This experiment searches 12 films with (010) faces for a surface energy of 0.69 J/m², with a tolerance of 0.09 J/m². The surface energy of each candidate is obtained separately with SevenNet-0+D3(BJ) in SevenNet 0.13.0. For each candidate, the mean nearest-neighbour distance is already available from previous calculations, as follows.

```
candidate	crystal structure	film	mean nearest-neighbour distance (Å)
Nb2O5(010)	Pmmn	6.4 Å	1.889
ScAl5N6(010)	C2/m	4.4 Å	2.023
SnSiO4(010)	Cmmm	12.9 Å	1.860
HfGeO4(010)	Cmmm	10.0 Å	1.945
HfO2(010)	P2_1/c	5.2 Å	1.976
HfSnO4(010)	Cmmm	10.2 Å	2.028
Al2InAs2P(010)	Cm	6.1 Å	2.404
NbNO(010)	P2_1/c	10.0 Å	1.984
Ga2InAs3(010)	Imm2	12.2 Å	2.477
Sc2TiSiO7(010)	Cm	13.2 Å	1.784
CsPbBr3(010)	Pnma	9.1 Å	3.008
GaIn4Sb3As2(010)	Cm	8.9 Å	2.651
```

Earlier work on films with (010) faces shows that a larger mean nearest-neighbour distance is mostly found together with a lower surface energy, and this is used to direct the search.

First to be calculated is Al2InAs2P(010), with 0.84 J/m².

Above target. Next: Ga2InAs3(010), larger mean nearest-neighbour distance (2.477 Å). Result: 0.72 J/m².

This crystal is therefore the one sought, and no further candidates are examined.